The search covers 8 elemental crystals, of which one with a shear modulus of 23.52 GPa, to within 1.00 GPa, is required. Each candidate is calculated individually with AM05 in SIESTA. Earlier calculations provide the mean nearest-neighbour distance for every candidate, as given in the following table.

```
candidate      mean nearest-neighbour distance (Å)
Ag (fcc)                                    2.8767
Ge (P6_3/mmc)                               2.4775
Si (I4_1/amd)                               2.4790
Ti (hcp)                                    2.8485
Sc (bcc)                                    3.1476
Sn (diamond)                                2.8503
Sc (fcc)                                    3.2279
Mo (bcc)                                    2.7115
```

The choice is guided by a trend in earlier results for elemental crystals: those with a larger mean nearest-neighbour distance mostly show a lower shear modulus. For Si, the first candidate, the calculation yields 52.46 GPa. This result is too high, so a crystal with a larger mean nearest-neighbour distance is taken next: Mo, with a mean nearest-neighbour distance of 2.7115 Å. It gives 128.46 GPa. The result for Mo has moved away from the target, contrary to the rule of thumb, which indicates that the mean nearest-neighbour distance is not the only factor involved. The search nonetheless continues. Since the value exceeds the target, the next candidate should have a larger mean nearest-neighbour distance. The choice falls on Sc (fcc) (3.2279 Å), which gives 24.47 GPa. This identifies the crystal sought, and the search concludes after three runs.